The question was which of these 9 crystals of four elements has a formation energy of -0.629 eV/atom, give or take 0.090 eV/atom. I ran the candidates one by one with PBE in CP2K. These are the volumes per atom from earlier calculations, one per candidate.

```
candidate            volume per atom (Å³)
Ga2In4As5P (Cm)                    27.285
Cs2LuTa2O8 (P4/mmm)                17.490
CsInTeSe (Pmm2)                    45.188
K2Pt4Se3S3 (Cm)                    25.429
Hf2SiGeO8 (C2)                     23.756
In4Sb2PN (R3m)                     28.637
AlIn2Sb2As (Cm)                    32.162
ZnAl2SiN4 (Pm)                     10.661
CdHgSeS (R3m)                      28.573
```

Among crystals of four elements, a larger volume per atom mostly goes with a higher formation energy. That guides the choice here. First up was Hf2SiGeO8. The result was -2.747 eV/atom. The result was below the target. So I went to a larger volume per atom and chose CsInTeSe (45.188 Å³). That gave -0.671 eV/atom. This one fits, so I stopped here.